Among 13 crystals that contain nitrogen, which one reaches a minimum direct gap of 1.50 eV within 0.10 eV? PBEsol calculations in GPAW 26.7.0 test one candidate at a time. The crystal structures were relaxed with r2SCAN beforehand.

For each candidate, the mean atomic mass is already available:

```
candidate	structure	mean atomic mass (u)
LiSi2N3	Cmc2_1	17.52
InAlN2	Pmc2_1	42.45
GaInN2	P3m1	53.14
AlGaBN3	P3m1	24.92
BeAl2SiN4	I-42m	18.39
Sc3Al3Ga2N8	Cmm2	29.21
ZnGaNO	Pmc2_1	41.28
GaN	rock salt	41.87
NaNO2	Imm2	17.25
Cd2HgC3N6	C2/m	45.46
Si5GeN8	Pm	23.22
Sc5InN6	Cm	35.30
Al5InN6	Cm	27.81
```

Among crystals that contain nitrogen, a higher mean atomic mass has mostly gone with a smaller minimum direct gap in earlier results, and the search uses this as a guide.

Starting with GaN, the result is 2.73 eV.

Since the value lies above the target, GaInN2 is chosen next for its higher mean atomic mass of 53.14 u. It yields 0.31 eV.

A straight line through the last two results puts the target at a mean atomic mass of about 47.60 u. Of the crystals left, Cd2HgC3N6 comes nearest (45.46 u) and gives 1.45 eV.

The result lies within the tolerance, so this crystal is the one sought. The search took three runs.